Finding a crystal with a wanted effective hole mass among crystals that contain zinc

Here we look for a crystal with an effective hole mass of 1.28 mₑ, within 0.04 mₑ, among 12 crystals that contain zinc. One candidate at a time is calculated with PBE using FLEUR MaX-R8.1. From earlier calculations we already know the band gap of each candidate. The table lists them.

| candidate | structure | band gap (eV) |
|---|---|---|
| ZnPbSeS | P3m1 | 0.96 |
| ZnPb2Se2S | I-4m2 | 0.83 |
| Zn2CdTe3 | P3m1 | 0.71 |
| CdZnS2 | P3m1 | 1.32 |
| HfZn2SiO6 | R3 | 3.25 |
| LiZnN | half-Heusler | 0.53 |
| ZnSnO3 | R32 | 1.02 |
| ZnBe3O4 | Amm2 | 3.56 |
| MgZnCdTe3 | P3m1 | 0.97 |
| ZnPbTe2 | P3m1 | 0.54 |
| ZnBeTeSe | P3m1 | 1.19 |
| ZnO | wurtzite | 0.75 |

Among crystals that contain zinc, those with a larger band gap have mostly shown a larger effective hole mass in earlier results. That rule guides the choice here.

Starting with LiZnN, the calculation yields 0.22 mₑ. Because the result is too low, we choose HfZn2SiO6, whose band gap of 3.25 eV is larger. Its result is 1.31 mₑ. Here we have found the crystal we wanted, after two runs.